The target is a strain normal to the plane of -0.966 % ± 0.100 % for GaIn3Se3S (P3m1). The biaxial strain in the (0001) plane is varied and each setting is evaluated with PET-MAD-S 1.6+D3(BJ) in UPET. Calculations are available only at the following settings: -2, -1, +1 and +2 %.

Starting at -2 %, the calculation returns 1.155 %. The current value is too high. Since a crystal that is stretched in a plane usually gets thinner across it, the next run uses -1 % and gives 0.594 %. A linear fit to the two most recent results places the target near +1.8 %. At +2 %, the nearest setting available, the result is -1.183 %. The results at -1 % and +2 % bracket the target. A run at +1 %, between them, yields -0.591 %. The search terminates with no qualifying setting. Between the neighbouring settings +1 % and +2 % the result crosses the target of -0.966 %, but both values miss it by more than the tolerance. +2 % comes closest with -1.183 %, and linear interpolation locates the target at roughly +1.6 %.